## The density of crystals of two elements and a search for a set value

There are 11 crystals of two elements to choose from. We want one with a density of 10.636 g/cm³, give or take 0.200 g/cm³. We calculate one candidate at a time with LDA in the unnamed code. We already know the mean atomic mass for all candidates. The table shows these values.

```
candidate  structure  mean atomic mass (u)
VC         rock salt                  31.5
PtTe2      CdI2 type                 150.1
ZrRh       CsCl type                  97.1
NbB        rock salt                  51.9
Tl5Bi3        I4/mcm                 206.1
Al7In           R-3m                  38.0
VH         rock salt                  26.0
NbN          WC type                  53.5
HgTe        P6_3/mmc                 164.1
WSi2          I4/mmm                  80.0
MgTe       NiAs type                  76.0
```

I used a trend from earlier results for crystals of two elements. In these, a higher mean atomic mass mostly comes with a higher density. First we calculate VH. It gives 5.959 g/cm³. This is too low. So we pick a crystal with a higher mean atomic mass: PtTe2, with 150.1 u. It gives 10.509 g/cm³. This is within the tolerance of the target. So this is the crystal we were looking for.